At what biaxial strain in the (001) plane is the phonon-limited hole mobility at 300 K in the strained plane of BAs (zinc blende) equal to 8282.77 cm²/(V s), within 400.00 cm²/(V s)? We settle this with PBEsol calculations in Quantum ESPRESSO 7.5. Mobilities combine HSE06 bands (VASP) with GGA electron–phonon couplings (Quantum ESPRESSO). Only the settings 0, +1, +2 and +3 % can actually be computed here.

We start at 0 % and get 2143.49 cm²/(V s). We started at the edge of the range and landed too low. From here the search can only go one way, so we try +2 %. This gives 8516.73 cm²/(V s). This is within the tolerance, and no further runs are needed.